**Searching crystals that contain gallium for a target band gap**

I searched 10 crystals that contain gallium for a band gap of 2.27 eV, allowing 0.10 eV either way, calculating one candidate at a time with vdW-DF2 in SIESTA 5.4.2. Before these calculations, the crystal structures were relaxed with PBE.

The table below gives the known mean atomic mass of every candidate.

| candidate | structure | mean atomic mass (u) |
|---|---|---|
| Al2GaBN4 | Pm | 24 |
| LuGaIn2O6 | R3 | 57 |
| GaW4S8 | F-43m | 82 |
| Sc5GaN6 | C2/m | 32 |
| LaGa2BiO6 | P-3m1 | 58 |
| AlGa2N3 | R3 | 35 |
| AlGaIn2O6 | R3 | 42 |
| ScGaIn2O6 | R3 | 44 |
| Al2GaBSb4 | Pm | 78 |
| Al2Ga2BiAs3 | Pm | 78 |

The choice of candidates follows earlier results for crystals that contain gallium: there, those whose mean atomic mass is higher mostly have a band gap that is smaller.

The first candidate was LuGaIn2O6. Its band gap came out as 1.91 eV. Too low. I picked ScGaIn2O6 next, with a lower mean atomic mass of 44 u, and obtained 2.26 eV. That matches the target of 2.27 eV within the tolerance, which makes this crystal the one sought. The search took two runs.